Which of 13 crystals that contain sodium has a volume per atom of 21.11 Å³, within 0.50 Å³? Calculations with PBE in GPAW, one candidate at a time, can find out. Already on hand for all candidates is the mean atomic mass, given below.

```
candidate,structure,mean atomic mass (u)
RbNaICl,P4mm,68
NaBiSeS,I4_1md,86
Na3Sb,Pmm2,48
Ba2NaLiP2,P-62m,61
NaVS2,R-3m,35
CsNaAu2,P4/mmm,137
Na2MoSe4,P-62m,65
NaCrTeS4,P2/m,47
NaCuH2Se2,Pccm,41
NaScPd2,P4/mmm,70
Na2TaNbO6,R3,42
NaInS,P4/mmm,57
Na2ClF,P4/mmm,25
```

Among crystals that contain sodium, a higher mean atomic mass has mostly gone together with a larger volume per atom in earlier results, and that pattern guides the search.

The first candidate is CsNaAu2, and its volume per atom comes out as 30.96 Å³. Above the target, then. Next in line is NaBiSeS, chosen for its lower mean atomic mass of 86 u, and it gives 25.53 Å³. A linear estimate aims at a mean atomic mass of about 44 u, and Na2TaNbO6, at 42 u, is the nearest candidate remaining. It gives 12.24 Å³. Going by a straight line through the last two results, the target should sit at a mean atomic mass of about 71 u. Next comes NaScPd2 (70 u), giving 19.26 Å³. After four runs, the search ends without a match. Judging by the results so far and the rule that steered the search, the crystal being sought should have a mean atomic mass between 70 u and 86 u, yet none of the untried candidates falls in that range. The nearest result came from NaScPd2, at 19.26 Å³.